Screening sheets that contain selenium by energy above the bulk

We want to find, among 12 sheets that contain selenium, one with an energy above the bulk of 0.47 J/m² give or take 0.01 J/m². Each candidate is calculated in turn using the unnamed plane-wave code with rVV10. From earlier calculations, the layer spacing of every candidate is already known:

| candidate | form | layer spacing (Å) |
|---|---|---|
| GaInSe2 | 4 layers | 8.1693 |
| TaMo4Se10 | 2 layers | 6.4486 |
| MoSe2 | 3 layers | 6.5736 |
| PbAs2Te2Se2 | 2 layers | 13.4575 |
| PtSnSe4 | 4 layers | 5.6187 |
| ZrSeS | 2 layers | 6.0526 |
| HfTiSe2S2 | 2 layers | 6.0046 |
| MgPSe3 | 2 layers | 6.7376 |
| GeSnSe2 | 3 layers | 5.7505 |
| VCr2Te4Se2 | 2 layers | 6.4040 |
| MnPSe3 | 2 layers | 6.7590 |
| CdSnSeS | 2 layers | 7.9526 |

In earlier results for sheets that contain selenium, the energy above the bulk was mostly lower where the layer spacing was larger. We use that to pick the next candidate. First up is VCr2Te4Se2. The calculation gives an energy above the bulk of 0.55 J/m². Above target. Going to a larger layer spacing, we calculate GaInSe2 (8.1693 Å) and get 0.34 J/m². A straight line through the last two results puts the target at a layer spacing of about 7.0765 Å. Of the candidates left, MnPSe3 comes nearest with 6.7590 Å, and it gives 0.35 J/m². Too low, so we pick a candidate with a smaller layer spacing. TaMo4Se10 has 6.4486 Å and gives 0.51 J/m². We need to come down, so we try MgPSe3, whose layer spacing of 6.7376 Å is larger. The calculation gives 0.34 J/m². The result is below the target. Next is MoSe2, whose layer spacing is smaller at 6.5736 Å, and it comes out at 0.47 J/m². That matches 0.47 J/m² within the tolerance, so this crystal is the one, found after six runs.